For Al8Si3C3 (Cm), the biaxial strain in the (001) plane is sought that gives a volume per atom of 15.518 Å³ to within 0.040 Å³. Each setting is evaluated with PBE in VASP. Because the runs were restricted to -2, -1, 0, +1 and +2 %, intermediate settings are not considered here.

The first run, at +2 %, gives 16.382 Å³. As the result is too high and stretching a crystal usually gives it more volume, the search moves to 0 %. That run gives 15.933 Å³. Drawing a straight line through the two most recent results puts the target near -1.8 %. The closest setting that can be used, -2 %, yields 15.493 Å³. This lies within the tolerance, and the search ends.